Calculations with PBE+D3(BJ) in VASP 6.6.1 are used to find a suitable biaxial strain in the (100) plane for LiBiO2 (P4mm). The target is a minimum direct gap of 1.538 eV. The tolerance is 0.006 eV. The available settings are limited to 0, +1.5, +3 and +4.5 %.

The starting setting is 0 %. The calculated value there is 1.671 eV. An extreme setting was used first. Its result is too high. This leaves the settings on one side only. The workflow selects +3 % from them and obtains 1.554 eV.

The change moved the value toward the target without reaching it. The next run continues in the same direction, at +4.5 %. It gives 1.538 eV. The result is close enough to the target. The search finishes after three runs.